At which biaxial strain in the (0001) plane does the volume per atom of Cr2WMoN4 (P3m1) reach 9.310 Å³, within 0.020 Å³? This is answered by calculations with PBE in VASP. The possible settings for a run are limited to 0, +0.8, +1.6 and +2.4 %, so the answer has to be found among these values.

A first calculation at 0 % returns 9.186 Å³. So far the result is too low. It is known that stretching a crystal usually gives it more volume. The search therefore continues with +0.8 %, and the calculation returns 9.297 Å³. That is within the tolerance, and no further run is needed.